# Finding a crystal with a given density among crystals with the zinc-blende structure

Task: find which of 13 crystals with the zinc-blende structure had a density of 4.09 g/cm³, within 0.30 g/cm³. The density was calculated with AM05 in VASP, one candidate at a time.

The table gives the known mean atomic mass of every candidate.

| candidate | mean atomic mass (u) |
|---|---|
| BN | 12.41 |
| BAs | 42.87 |
| MnN | 34.47 |
| GeC | 42.32 |
| ZnO | 40.69 |
| TaC | 96.48 |
| GaN | 41.87 |
| MgTe | 75.95 |
| HgSe | 139.78 |
| ZrC | 51.62 |
| TiC | 29.94 |
| HfC | 95.25 |
| GaP | 50.35 |

Guide for the choice: in earlier results for crystals with the zinc-blende structure, those with a higher mean atomic mass mostly also had a higher density.

The first crystal calculated was HgSe, with a result of 7.91 g/cm³.

Above target, so the search went to HfC, whose mean atomic mass of 95.25 u is lower. Result: 10.18 g/cm³.

The run on HfC did not follow the rule of thumb and took the result away from the target. Other factors besides the mean atomic mass were at work. The search went on. To bring the value down toward the target, a lower mean atomic mass was tried: BN, at 12.41 u, which gave 3.52 g/cm³.

A straight line through the last two results put the target at a mean atomic mass of about 19.50 u. Of those left, TiC came nearest (29.94 u) and gave 3.87 g/cm³.

That matched the target of 4.09 g/cm³ within the tolerance, and the search among crystals stopped here.